I want to find the isotropic strain at which W (bcc) has a pressure of 7 GPa, within 1 GPa. For this, I run r2SCAN calculations in the unnamed code. I can run the calculations only at the following settings: -3, -2.5, -2, -1.5, -1 and -0.5 %.

I begin with a run at -1 % and obtain 10 GPa.
So far the value is too high. It is known that compressing the lattice raises the pressure. I therefore choose -0.5 % as the next setting and obtain 5 GPa.
I stop here with no setting inside the tolerance. The results for the adjacent settings -1 % and -0.5 % lie on either side of 7 GPa. Of these, -0.5 % comes closer, at 5 GPa. Interpolating linearly between them, I would expect the target at about -0.70 %.